For Mn3AlC (Pm-3m) I look for the pressure that brings the mean nearest-neighbour distance to 2.055 Å within 0.002 Å. The runs are SevenNet-l3i5 calculations done in SevenNet. I can only run calculations at the following settings: 0, 2.5, 5 and 10 GPa.

Beginning with 5 GPa, I get 2.046 Å.
Because pressure usually brings the atoms closer together, a value that is too low tells me which side to search. I choose 0 GPa and obtain 2.062 Å.
The linear estimate through the last two points is 2.2 GPa. Taking the nearest available setting, 2.5 GPa, I obtain 2.054 Å.
With this value inside the tolerance, the search is complete after three runs.